Using SIESTA at the LDA level, we search for the biaxial strain in the (001) plane at which the strain normal to the plane of NaInO (P4/mmm) equals -0.21 % within 0.04 %. In the present work, only the settings -2.4, -1.2, +1.2 and +2.4 % were accessible to calculation.

The first run, at -1.2 %, gives 0.20 %. The current value is too high. As a crystal that is stretched in a plane usually gets thinner across it, the appropriate next setting is +1.2 %, for which the calculation returned -0.20 %. This falls within the tolerance, and the search is accordingly concluded.